The task is to find the biaxial strain in the (0001) plane at which MoTeSe (P-6m2) has a mean nearest-neighbour distance of 2.5815 Å, within 0.0010 Å. The calculations use LDA in VASP 6.6.1. The available settings are limited to -4.5, -3, -1.5 and 0 %.

The first run is at -3 % and gives 2.5884 Å. So far the value is too high. It is known that stretching a crystal usually moves its atoms apart. This points to -4.5 % as the next setting. The result is 2.5822 Å. This is within the tolerance of the target. The search ends with two runs in total.